### Choice of biaxial strain in the (001) plane to reach a specified mean nearest-neighbour distance for Si4Ge5Sn (I-4m2)

Using tblite with GFN1-xTB, a series of runs is made to locate the biaxial strain in the (001) plane at which the mean nearest-neighbour distance of Si4Ge5Sn (I-4m2) matches 2.502 Å to within 0.002 Å. It should be borne in mind that the workflow permits runs at -1.5, 0, +1.5 and +3 % alone.

Starting at 0 % yields 2.476 Å. The value so far is too low. Since stretching a crystal usually moves its atoms apart, the next setting lies on the side this indicates, and +1.5 % gives 2.488 Å. Fitting a straight line to the last two results puts the target at roughly +3.2 %. The closest setting that can be used is +3 %, and it gives 2.501 Å. This is within tolerance of the target, so the search ends here.